At which biaxial strain in the (0001) plane does the band gap of La3YO6 (R-3) come to 3.81 eV, to within 0.01 eV? We answer this question with PBE calculations in Quantum ESPRESSO. Runs may be carried out at -3, -2, -1 and 0 %, and at no other settings.

Starting at -2 %, we obtain 3.79 eV. This value is too low. One run alone cannot show which way to go, so we next calculate at 0 %, with the result 3.83 eV. A straight line through the last two runs reaches the target at about -1.0 %. The nearest available setting is -1 %, which gives 3.81 eV. This agrees with the target within the tolerance, and the search concludes.